The objective was a band gap of 1.985 eV (tolerance 0.003 eV) for YNbO4 (P-4m2), adjusted through the pressure. Runs were done in VASP 6.6.1 with SCAN. Runs were possible only at 0, 5, 10, 15 and 20 GPa.

The first run, at 20 GPa, gave 1.861 eV.
The search started from an end setting, where the value was found to be too low. This left settings on one side only. 15 GPa followed and yielded 1.901 eV.
By linear estimate from the two latest runs, the target lay near 4.5 GPa. The next run used 5 GPa and gave 1.976 eV.
The result moved toward the target without reaching it. The search continued to 0 GPa, which gave 1.983 eV.
This satisfied the target value, 1.985 eV, within the tolerance. The search was stopped after four runs.